# Change in volume per atom among oxygen-doped crystals that contain nitrogen

Exercise: which of 12 oxygen-doped crystals that contain nitrogen has a change in volume per atom of −0.54 %, within 0.05 %? The change in volume per atom is calculated one candidate at a time with MACE-MPA-0+D3(BJ) in MACE. Earlier calculations give the following values of distance to the site's neighbours for the candidates.

```
candidate  crystal structure                     defect  mean distance to neighbours (Å)
Si2SnN4                   Cc  O-doped, cell of 28 atoms                             1.80
Al2GaN3               I4/mmm  O-doped, cell of 30 atoms                             2.13
GaN              zinc blende  O-doped, cell of 32 atoms                             2.05
Sc5InN6                 P2/m  O-doped, cell of 24 atoms                             2.28
AlN                 wurtzite  O-doped, cell of 48 atoms                             1.96
LiGe2N3               Cmc2_1  O-doped, cell of 36 atoms                             1.88
ScAlInN3               P-3m1  O-doped, cell of 48 atoms                             2.33
Y3AlN4                  R-3m  O-doped, cell of 32 atoms                             2.42
Li5NCl2                 R-3m  O-doped, cell of 32 atoms                             2.06
ZrCdN2                  R-3m  O-doped, cell of 28 atoms                             2.42
YSc2N3                  P2/m  O-doped, cell of 24 atoms                             2.35
Si5GeN8                   Pm  O-doped, cell of 28 atoms                             1.85
```

Among oxygen-doped crystals that contain nitrogen, a larger distance to the site's neighbours mostly goes with a smaller change in volume per atom, according to earlier results. The search uses this rule. The first run concerns O-doped Si5GeN8 and gives 0.51 %. The value exceeds the target, so the choice moves to a larger distance to the site's neighbours. O-doped Sc5InN6 (2.28 Å) gives −0.49 %. The search therefore ends with this crystal.